At which share of Hf replaced by Ti does the lattice parameter a of HfS2 (CdI2 type) reach 3.570 Å, within 0.010 Å? This was determined with PBE+D3(BJ) calculations in VASP 6.6.1. Only the settings 0, 25, 50, 75 and 100 % were accessible in the calculations.

Starting at 25 %, the calculation yields 3.545 Å. To see which way to move from a value that is too low, the setting is changed to 75 %, where the result is 3.426 Å.

Reversing direction after the last step, the calculation at 0 % gives 3.598 Å. For the neighbouring settings 0 % and 25 %, the results lie on either side of 3.570 Å, yet neither is close enough. The search therefore ends without a match. The nearest result, 3.545 Å, belongs to 25 %, and a linear estimate puts the target at about 13 %.